**Finding the right biaxial strain in the (100) plane for a target mean nearest-neighbour distance of Au3Pd2Ir (C2/m)**

At what biaxial strain in the (100) plane is the mean nearest-neighbour distance of Au3Pd2Ir (C2/m) equal to 2.7899 Å, within 0.0030 Å? We settle this with PBEsol calculations in GPAW. In this set of calculations, runs are possible at -2.4, -1.6, -0.8 and 0 % and nowhere in between.

The first run, at -0.8 %, gives 2.7723 Å. We are too low at the moment. Recall that stretching a crystal usually moves its atoms apart. Following that, we try 0 % next, which gives 2.7883 Å. This is within the tolerance, and no further runs are needed.